We screened 8 crystals that contain tantalum for a density of states near the Fermi level of 0.387 states/eV per atom, within 0.020 states/eV per atom, by calculating one candidate at a time with r2SCAN in GPAW.

Earlier calculations had provided the mean nearest-neighbour distance for every candidate, as summarised in the following table.

| candidate | structure | mean nearest-neighbour distance (Å) |
|---|---|---|
| TaWSiC | R3m | 2.27 |
| ZrTaPb2O6 | P4/mmm | 2.19 |
| Ta3NbC4 | Cmmm | 2.23 |
| HfTaC2 | P-6m2 | 2.17 |
| TaNbP2 | Pmmn | 2.51 |
| Ta3Cu2 | P-3m1 | 2.60 |
| TaCo6Mo | P-6m2 | 2.47 |
| TiTaVGe3 | Imm2 | 2.54 |

Previous results on crystals that contain tantalum showed the mean nearest-neighbour distance and the density of states near the Fermi level mostly rising together, those with a larger mean nearest-neighbour distance having a higher density of states near the Fermi level. This guided the search. The first candidate was TaCo6Mo, with a calculated density of states near the Fermi level of 0.900 states/eV per atom. As the result was too high, HfTaC2 followed, with a smaller mean nearest-neighbour distance of 2.17 Å. It gave 0.264 states/eV per atom. A straight line through the last two results placed the target at a mean nearest-neighbour distance of about 2.23 Å. Of the remaining candidates, Ta3NbC4 came closest, with 2.23 Å, and gave 0.312 states/eV per atom. A linear estimate based on the last two results gave a mean nearest-neighbour distance of about 2.32 Å. The candidate TaWSiC, with 2.27 Å, was closest and resulted in 0.696 states/eV per atom. The interval from 2.23 Å to 2.27 Å in mean nearest-neighbour distance was indicated by the results and the search rule as the location of the wanted crystal. No untried candidate lay within it, so the search was closed. The closest computed value was that of Ta3NbC4, 0.312 states/eV per atom.